The mean nearest-neighbour distance of NiCu (R-3m) as we varied the pressure

What we set out to find was the pressure that brought the mean nearest-neighbour distance of NiCu (R-3m) to 2.4519 Å within 0.0020 Å, using PBEsol calculations in SIESTA. Only the settings 0, 2, 4 and 6 GPa are admissible for the calculations.

Our first try was at 4 GPa, which came out at 2.4559 Å. At this point the value was too high. We knew that pressure usually brings the atoms closer together, so we moved to 6 GPa, which gave 2.4482 Å. So the search ended without a setting that hit 2.4519 Å. The results for 4 GPa and 6 GPa sat on either side of it, and no setting lay between those two. Neither was within the tolerance. The nearer was 6 GPa, giving 2.4482 Å. By linear interpolation the target would have been reached at about 5.0 GPa.